Finding a wanted minimum direct gap among crystals of three elements

One candidate at a time, HSE06 runs in VASP 6.6.1 look for a crystal among 12 crystals of three elements with a minimum direct gap of 2.3 eV, within 0.1 eV. The geometries used here were relaxed with r2SCAN beforehand.

Known mean atomic mass of the candidates:

| candidate | structure | mean atomic mass (u) |
|---|---|---|
| LiZnSb | half-Heusler | 64.69 |
| CsPbI3 | P4/mbm | 144.16 |
| Ga5Sb3As2 | Imm2 | 86.37 |
| KMnBi | P4/nmm | 101.01 |
| Al2CO | P-4m2 | 20.49 |
| Si5Ge6Sn3 | R3m | 66.60 |
| TiWO5 | I4mm | 44.53 |
| Sc5InN6 | C2/m | 35.30 |
| HfTiO4 | P4/nbm | 48.39 |
| HgCdTe2 | R3m | 142.05 |
| CdSnO3 | R-3 | 55.82 |
| Pb10SeS9 | C2/m | 121.98 |

The choice is guided by earlier results for crystals of three elements: a higher mean atomic mass has mostly come with a smaller minimum direct gap.

Starting with Si5Ge6Sn3, the calculated minimum direct gap is 0.3 eV. The result is too low. Next comes Al2CO, whose mean atomic mass is lower (20.49 u). It gives 2.3 eV. With this result the search has found its crystal, after two runs.